**Screening crystals of three elements for a wanted value of longitudinal speed of sound**

I want to find, among 14 crystals of three elements, one with a longitudinal speed of sound of 6.1 km/s within 0.2 km/s. Each candidate is calculated separately with r2SCAN in the unnamed plane-wave code.

I start from the mean nearest-neighbour distances found in earlier calculations, listed here for each candidate.

| candidate | mean nearest-neighbour distance (Å) |
|---|---|
| CdHg2Se3 (P3m1) | 2.668 |
| ScAu7Pt (Imm2) | 2.816 |
| ZrCoP2 (P4/nmm) | 2.426 |
| HfTiN2 (P4/mmm) | 2.197 |
| HgCdTe2 (P-4m2) | 2.840 |
| ThAl8Ni4 (I4/mmm) | 2.593 |
| TiCo6Mo (P-6m2) | 2.442 |
| NaCoO2 (R-3m) | 2.026 |
| Ga2CdO4 (I-4) | 1.891 |
| MnNiSn (P6_3/mmc) | 2.606 |
| Fe6Ge2B (P-62m) | 2.262 |
| W2MoC3 (P-6m2) | 2.196 |
| ThVB4 (Cmmm) | 2.028 |
| Sc3CoCu2 (P-3m1) | 2.711 |

Among crystals of three elements, a larger mean nearest-neighbour distance has mostly gone with a lower longitudinal speed of sound in earlier results, and this guides my choice.

The first candidate is ScAu7Pt. Its longitudinal speed of sound is 3.2 km/s. To bring the value up I need a smaller mean nearest-neighbour distance, so I calculate Fe6Ge2B (2.262 Å) and find 6.0 km/s. With this I have found the crystal for the target of 6.1 km/s after two runs.